We search 10 crystals of space group I-4m2 for one with an elastic constant C11 of 84 GPa, within 10 GPa. One candidate at a time is calculated with PBEsol in VASP.

The following table gives the volume per atom of the candidates, taken from earlier calculations.

```
candidate    volume per atom (Å³)
CdHg4Te5                    34.56
Hg3TeS2                     28.36
AlIn2Sb3                    32.75
Al2InAsN2                   15.62
SrZnCuGe2                   18.73
NaLu2CuO4                   12.25
Al2Ga2InAs5                 23.83
Al2GaP2N                    16.31
Zr2SiGeO8                   11.34
ScTaO4                      13.12
```

For crystals of space group I-4m2, earlier results give a useful rule: when the volume per atom is larger, the elastic constant C11 is mostly lower. The choice below follows this rule.

1. The first calculation is for CdHg4Te5 and gives 65 GPa.
2. The result is below the target. The next choice is a crystal with a smaller volume per atom: AlIn2Sb3, at 32.75 Å³. It gives 82 GPa.

No further crystals need to be checked, because this result is within the tolerance. This crystal is the one that was looked for.